Which of 14 crystals of three elements has a net spin moment per atom of 0.672 μB, within 0.070 μB? The net spin moment per atom is calculated with LAK in VASP 6.6.1, one candidate at a time. The geometries used here had been relaxed with PBE.

Values of the density of states near the Fermi level are available for all candidates from earlier calculations. They are set out in the following table.

| candidate | DOS within 0.2 eV of the Fermi level (states/eV per atom) |
|---|---|
| TaCrN2 (P4/mmm) | 0.4 |
| FeNi4Ru3 (R-3m) | 0.9 |
| ZnCuO2 (P-4m2) | 0.4 |
| MnCrO4 (Cmmm) | 0.2 |
| LaMnSi2 (Cmcm) | 0.4 |
| VAl3N (Pm-3m) | 0.7 |
| LaMnCo (Imma) | 0.6 |
| MnFe3Co2 (P4/mmm) | 0.4 |
| Fe2CoNi (P3m1) | 0.7 |
| Fe2BiP (P-6m2) | 0.7 |
| Co2NiRu (P-6m2) | 1.0 |
| CoAgW2 (Pmmm) | 0.6 |
| YTiO3 (R-3c) | 0.2 |
| TiTaO4 (I-4m2) | 0.3 |

Among crystals of three elements, those with a higher density of states near the Fermi level have mostly been found to have a larger net spin moment per atom as well. The choice is guided accordingly.

The first crystal calculated is YTiO3, with a net spin moment per atom of 0.200 μB. Too low a value calls for a higher density of states near the Fermi level, and TaCrN2, with 0.4 states/eV per atom, is calculated next, yielding 0.678 μB. The search is ended here, since this crystal is the one sought. It was found after two runs.